This search runs through 11 crystals that contain gallium to find a mean nearest-neighbour distance of 2.686 Å, allowing 0.030 Å. Calculations with SevenNet-l3i5 in SevenNet are done for one crystal at a time.

Known values of mean atomic mass for the candidates are listed below.

| candidate | structure | mean atomic mass (u) |
|---|---|---|
| GaSnF5 | Immm | 40.5 |
| Ga3In4As7 | R3m | 85.2 |
| AlGa3O6 | Pm | 33.2 |
| AlGaI6O18 | P3 | 44.1 |
| Ga4Bi3As | Amm2 | 122.6 |
| Ga3BAs4 | R3m | 65.0 |
| Ga2InAu2 | P6_3/mmc | 129.6 |
| Ga3SbAs2 | P3m1 | 80.1 |
| Ga2CuAuSe4 | I-4 | 89.5 |
| AlGa2InO6 | P-3m1 | 37.7 |
| Hf8Al3Ga | P422 | 131.5 |

Among crystals that contain gallium, a higher mean atomic mass has mostly gone with a larger mean nearest-neighbour distance in earlier results. The choice of candidates follows this.

The calculation for GaSnF5, the first candidate, yields 1.976 Å.

This is too low, so a crystal with a higher mean atomic mass is next: Ga4Bi3As, with 122.6 u. It gives 2.644 Å.

The last two results, taken on a straight line, point to a mean atomic mass near 127.8 u. The next candidate is therefore Ga2InAu2, at 129.6 u, which gives 2.692 Å.

The result matches the target of 2.686 Å within the tolerance. This crystal is the one looked for.